Goal: find among 12 crystals that contain arsenic a crystal whose elastic constant C44 is 100.19 GPa, within 3.00 GPa. Each candidate was calculated separately with GFN1-xTB in tblite 0.8.0. From earlier calculations we had the following values of mean nearest-neighbour distance for the candidates.

| candidate | structure | mean nearest-neighbour distance (Å) |
|---|---|---|
| Ga3InAsP3 | P3m1 | 2.446 |
| Al4As3P | R3m | 2.399 |
| In4As3P | R3m | 2.610 |
| Ga7As5P2 | R3m | 2.470 |
| Al6As3P2N | P31m | 2.223 |
| AlGa4As4N | I-4m2 | 2.360 |
| B4SbAs2P | R3m | 2.031 |
| B2AsP | P-4m2 | 2.004 |
| AlGa4As4P | R3m | 2.456 |
| GaB3As2N2 | P3m1 | 1.857 |
| Al6As5P | P3m1 | 2.403 |
| Al3In3AsP5 | P3m1 | 2.459 |

The choice followed earlier results for crystals that contain arsenic, in which a larger mean nearest-neighbour distance was mostly accompanied by a lower elastic constant C44.

First calculated was Ga7As5P2, with an elastic constant C44 of 28.80 GPa.

Since the result was too low, we chose B4SbAs2P, with a smaller mean nearest-neighbour distance (2.031 Å). Its result was 99.89 GPa.

The result was within the tolerance, and the search ended with this crystal.